Target density of TiMn2 (P6_3/mmc) and the corresponding biaxial strain in the (0001) plane

Calculations with PBEsol in GPAW were used to find the biaxial strain in the (0001) plane at which TiMn2 (P6_3/mmc) attains a density of 7.23 g/cm³, within 0.01 g/cm³. Runs are restricted to the settings -2.25, -1.5, -0.75 and 0 %.

The first run, at 0 %, gave 7.13 g/cm³. Because stretching a crystal usually lowers its density, a value that is too low indicates on which side the next setting should lie. Accordingly, -0.75 % was tried, with a result of 7.19 g/cm³. According to a straight line through the two latest results, the target lies at about -1.25 %. At -1.5 %, the nearest possible setting, 7.25 g/cm³ was obtained. The search was concluded without success. Neighbouring settings -1.5 % and -0.75 % give results on either side of 7.23 g/cm³, but outside the tolerance. A linear estimate puts the target at roughly -1.25 %, while the best available result is 7.25 g/cm³, for -1.5 %.